So, for GaInSe2 (P3m1), we're looking for the biaxial strain in the (0001) plane where the band gap comes out at 1.341 eV, within 0.020 eV. Each run is an HSE06@PBE calculation in GPAW 26.7.0. One thing to keep in mind is that the structures were relaxed beforehand with a different method, r2SCAN+D3(BJ). Here the choice is fixed in advance: a run is possible at -0.75, 0, +0.75 and +1.5 % and at no other setting.

First we try +0.75 %, which gives 1.016 eV. This falls short of the target. One result alone doesn't tell us which way to go, so a second run at 0 % follows and gives 1.176 eV. Drawing a straight line through these two points, the target falls at roughly −0.77 %. We go to −0.75 %, the closest setting we can use, and get 1.349 eV. So we are within the tolerance of the target and can stop here.